### Search for the biaxial strain in the (001) plane at which BeTe (zinc blende) reaches a set strain normal to the plane

Using GPAW 26.7.0 with PBEsol+D3, I determine at which biaxial strain in the (001) plane the strain normal to the plane of BeTe (zinc blende) is -1.337 %, to within 0.100 %. I can run the calculations only at the following settings: -1.6, -0.8, +0.8 and +1.6 %.

I begin with a run at -1.6 % and obtain 1.331 %. So far the value is too high. It is known that a crystal that is stretched in a plane usually gets thinner across it. I therefore choose -0.8 % as the next setting and obtain 0.671 %. Drawing a straight line through the last two runs puts the target at roughly +1.63 %. I take +1.6 %, the nearest available, and get -1.386 %. That meets the target of -1.337 % within the tolerance, and the search ends after three runs.